# Searching among crystals of space group C222 that contain germanium for a prescribed transverse speed of sound

This search targets a transverse speed of sound of 4.79 km/s, within 0.05 km/s, among 10 crystals of space group C222 that contain germanium. Each candidate is calculated separately with PBEsol in the unnamed code.

Earlier calculations give the volume per atom of each candidate:

\begin{tabular}{lr}
\hline
candidate & volume per atom (Å³) \\
\hline
Ti2TaSi4Ge2 & 14.51 \\
Ti2VGe6 & 15.03 \\
Ti2TaGe6 & 15.55 \\
Ti2VSi4Ge2 & 13.89 \\
TaW2Ge6 & 15.22 \\
Ti2MoSi4Ge2 & 14.11 \\
TaNb2Ge6 & 15.85 \\
Ti2NbGe6 & 15.59 \\
Ti2NbSi4Ge2 & 14.54 \\
TaV2Ge6 & 14.80 \\
\hline
\end{tabular}

Earlier results for crystals of space group C222 that contain germanium show that a larger volume per atom mostly goes with a lower transverse speed of sound, which guides the choice of candidates.

1. The first candidate is Ti2NbGe6, with a transverse speed of sound of 3.84 km/s.
2. To raise the result, the search moves to a smaller volume per atom with Ti2NbSi4Ge2 (14.54 Å³), which gives 4.78 km/s.

This crystal meets the target of 4.79 km/s within the tolerance, so the search stops here.